At which share of Te replaced by Se does the formation energy of Bi4AsTe4Br (C2/m) reach −0.2489 eV/atom, within 0.0040 eV/atom? Calculations with PBE+D3(BJ) in VASP answer this question. Only the following settings are available for the runs: 0, 25, 50, 75 and 100 %.

With the first setting, 75 %, the value is −0.2932 eV/atom.

With the value below the target and only one run so far, a second run at 100 % is needed. It yields −0.3183 eV/atom.

The last two runs, joined by a straight line, point to about 31 %. Taking the nearest setting, 25 %, gives −0.2498 eV/atom.

With this, the search is complete after three runs.